**A search among crystals that contain carbon for a target elastic constant C13**

The aim is to identify which of 10 crystals that contain carbon has an elastic constant C13 of 77.3 GPa, to within 5.0 GPa. The elastic constant C13 is calculated with MACE-MPA-0 in MACE, one candidate at a time. For each candidate, the formation energy has been determined in previous calculations, as summarised in the table below.

```
candidate,structure,formation energy (eV/atom)
Zr2Ta3C2N3,I4mm,-1.073
ZnSnTeC,R3m,0.436
Si7SnC8,P3m1,-0.088
TaGaGeC,P3m1,0.202
NbC,WC type,-0.200
NbSiC2,R3m,0.055
CaAsCN,R3m,-0.358
Zr3Hf2C5,R-3m,-0.936
HfVC,P3m1,-0.482
GdB5C,P4mm,-0.375
```

Among crystals that contain carbon, a higher formation energy has generally been found to accompany a lower elastic constant C13 in earlier results. The selection of candidates is guided accordingly.

The calculation for CaAsCN, taken first, gives 36.1 GPa.

Since the result falls short of the target, the next candidate is chosen with a lower formation energy. This is HfVC, with a formation energy of -0.482 eV/atom, and its calculation yields 86.5 GPa.

Drawing a straight line through the two most recent results, the target corresponds to a formation energy of roughly -0.459 eV/atom. Among the candidates left, GdB5C, with -0.375 eV/atom, lies closest, and its calculation gives 80.3 GPa.

The result matches the target of 77.3 GPa within the tolerance, so this crystal is identified as the one sought.